Calculations with r2SCAN, run in VASP, were used to find the pressure that brings the lattice parameter c of TiVSi4 (F222) to 8.3980 Å, allowing a deviation of 0.0040 Å. Calculations for this entry are available only at 0, 1.5, 3 and 6 GPa.

At 0 GPa, the starting point, the calculation yields 8.4181 Å.
The value so far is too high, and since pressure usually shortens the lattice parameters, the next setting to try is 3 GPa, which gives 8.3801 Å.
Taking a straight line through the previous two runs, the target falls at about 1.6 GPa, and the closest setting that can be used, 1.5 GPa, produces 8.3988 Å.
This result lies within the tolerance, and the search ends.

All runs from the steps above are collected in the table below, kept in the order in which they were done.

```
pressure (GPa)   c (Å)
0               8.4181
3               8.3801
1.5             8.3988
```